Of 9 crystals that contain lead, the one whose band gap equals 1.1 eV to within 0.1 eV is to be identified. Calculations are done singly, with LDA using SIESTA. The structures used here are those obtained from a relaxation with r2SCAN.

The mean atomic mass is already known for every candidate and is listed below.

| candidate | mean atomic mass (u) |
|---|---|
| Pb2TeSe (P4mm) | 155.2 |
| K2GePbO4 (C2) | 52.8 |
| Cd2Pb3Se5 (C2/m) | 124.1 |
| Si5Sn3Pb6 (R3m) | 124.3 |
| Sr2ZrPbO6 (Fm-3m) | 57.0 |
| HfSiGePbO8 (P-1) | 51.2 |
| SiGe2Pb (P3m1) | 95.1 |
| ZnCu2PbSe4 (I-4) | 89.4 |
| Ge2PbTe2Se (Cm) | 114.4 |

Earlier results for crystals that contain lead show that those with a higher mean atomic mass mostly have a smaller band gap. This trend guides the choice of candidates here.

First, Pb2TeSe was calculated, giving 0.5 eV. The result falls short of the target. The next candidate is therefore Si5Sn3Pb6, whose mean atomic mass is lower at 124.3 u. Its result was 0.0 eV. The rule of thumb did not hold for Si5Sn3Pb6, whose result lies further from the target. The mean atomic mass alone is not decisive, so the search proceeds. As the value is too low, the search moved to a lower mean atomic mass, choosing ZnCu2PbSe4 (89.4 u). The calculation gave 0.0 eV. As the value is too low, the search moved to a lower mean atomic mass, choosing HfSiGePbO8 (51.2 u). The calculation gave 1.1 eV. This identifies the crystal in question, and no further candidates were examined.